The question is at which pressure the minimum direct gap of In2Ge2O7 (Fd-3m) reaches 1.541 eV, within 0.010 eV. Calculations with PBEsol in VASP answer it. Runs are available only at 0, 2, 4 and 6 GPa.

At 0 GPa, the first run gives 1.381 eV.

The starting setting was the most extreme one available. Its value fell short of the target. Settings on the far side do not exist, so the search moved the other way. With 4 GPa, the value is 1.545 eV. The search finished after two runs. The last result is within the tolerance.